## Searching among crystals that contain nitrogen for a given estimated Vickers hardness

One of 14 crystals that contain nitrogen is wanted whose estimated Vickers hardness is 14 GPa within 1 GPa. The estimated Vickers hardness comes from PET-OMat-S runs in UPET, one crystal per run. The mean nearest-neighbour distance of each candidate is known from earlier calculations:

| candidate | mean nearest-neighbour distance (Å) |
|---|---|
| Al6PN5 (Cm) | 1.9385 |
| AlGa2B3N6 (P31m) | 1.6584 |
| AlGa2In3N6 (Cm) | 1.9971 |
| Ga6As4PN (Pmm2) | 2.2865 |
| Ga3InAs2N2 (Pm) | 2.1597 |
| B4PN3 (P3m1) | 1.6166 |
| Al4As2PN (Cm) | 2.1748 |
| Ga3AlN4 (P-43m) | 1.9305 |
| GaIn5N6 (P31m) | 2.0931 |
| AlGa2N3 (P3m1) | 1.9329 |
| In4Sb2PN (Pmm2) | 2.5707 |
| Al3GaIn4N8 (Cm) | 1.9857 |
| Ga8P3N5 (P3m1) | 2.0675 |
| B3PN2 (I-4m2) | 1.6743 |

Guide for the choice: in earlier results for crystals that contain nitrogen, the estimated Vickers hardness was mostly lower where the mean nearest-neighbour distance was larger.

Al3GaIn4N8 comes first and gives 12 GPa.

Since that is too low, Ga3AlN4, with a smaller mean nearest-neighbour distance of 1.9305 Å, is next. Result: 17 GPa.

The value exceeds the target, so the next candidate has a larger mean nearest-neighbour distance. Al6PN5, at 1.9385 Å, gives 14 GPa.

This is the crystal that was looked for. Total: three runs.